# A screen of barium-doped crystals that contain oxygen for a chosen change in volume per atom

The task is to find, among 9 barium-doped crystals that contain oxygen, a crystal with a change in volume per atom of 1.24 %, within 0.09 %. Each candidate is calculated in turn with PBEsol in VASP.

From earlier calculations we already know the distance to the site's neighbours of each candidate:

```
candidate,crystal structure,defect,mean distance to neighbours (Å)
Sr3Sc2O6,I4/mmm,"Ba-doped, cell of 33 atoms",2.6922
CsO2,I4/mmm,"Ba-doped, cell of 24 atoms",2.7711
KLaTi2O6,Pmm2,"Ba-doped, cell of 40 atoms",2.8177
ZrTi2Pb3O9,Pm,"Ba-doped, cell of 30 atoms",2.7457
CsRbSb2O6,Fm-3m,"Ba-doped, cell of 40 atoms",2.8286
SrAu2O4,I4_1/a,"Ba-doped, cell of 28 atoms",2.7062
LaCrO3,R-3c,"Ba-doped, cell of 40 atoms",2.7388
SrTiO3,I4/mcm,"Ba-doped, cell of 40 atoms",2.7938
La2BiO2,I4/mmm,"Ba-doped, cell of 25 atoms",2.5860
```

Among barium-doped crystals that contain oxygen, a larger distance to the site's neighbours has mostly gone with a smaller change in volume per atom in earlier results, which helps us decide what to try.

1. The search begins with Ba-doped SrAu2O4, which gives 2.12 %.
2. With the result above the target, the next choice is Ba-doped ZrTi2Pb3O9, which has a larger distance to the site's neighbours of 2.7457 Å. Its result is -0.25 %.
3. Linear estimate from the last two results: a distance to the site's neighbours of about 2.7209 Å. The nearest remaining candidate is Ba-doped LaCrO3, with 2.7388 Å, and it gives 0.08 %.

After three runs, the search ends without a match. Judging by the results so far and the rule that guided the search, the crystal we want should have a distance to the site's neighbours between 2.7062 Å and 2.7388 Å, but none of the untried candidates falls in that range. The closest result came from Ba-doped SrAu2O4, at 2.12 %.